Using UPET 0.3.1 at the PET-OMat-S level, we searched for the share of Ni replaced by Ru giving NiSi2 (fluorite) a lattice parameter a of 5.62 Å, within 0.01 Å. Calculations can only be run at the following settings: 0, 50, 75 and 100 %.

We started at 100 %, which gives 5.68 Å.

Starting from an extreme setting gave a value above the target. That leaves only the settings on one side, and 50 % comes next, at 5.56 Å.

Linearly, the target should lie near 75 %. The closest setting available is 75 %, and it gives 5.62 Å.

Close enough to 5.62 Å, so the search is complete.